# Tuning the band gap of Mg3Zn3Cd2S8 (Cmm2) by share of Zn replaced by Be

This page records a search for the share of Zn replaced by Be that brings the band gap of Mg3Zn3Cd2S8 (Cmm2) to 2.806 eV (tolerance 0.030 eV), using PBEsol as implemented in VASP. The setting may take the values 0, 33.3, 66.7 and 100 % and no others.

The first run, at 33.3 %, gives 2.332 eV. As the value falls short of the target and the direction is not yet known, the next run is placed at 100 %. It gives 2.790 eV. The tolerance is satisfied with this run, which concludes the search after two runs.